For ZnSnO2 (P4mm), the pressure giving a lattice parameter a of 3.8532 Å, with a tolerance of 0.0010 Å, was searched for. The calculations were carried out at the r2SCAN+D3(BJ) level using VASP 6.6.1. Runs are available at 0, 0.5, 1 and 1.5 GPa only.

A first calculation was made at 0 GPa, yielding 3.8792 Å. A value that is too high has been obtained up to this point. Since pressure usually shortens the lattice parameters, the setting 1 GPa is selected next, and the result is 3.8622 Å.

A straight line through the last two runs reaches the target at about 1.53 GPa. The nearest available setting, 1.5 GPa, was used next and gave 3.8533 Å. The target of 3.8532 Å is thus met within the tolerance, and the search is ended after three runs.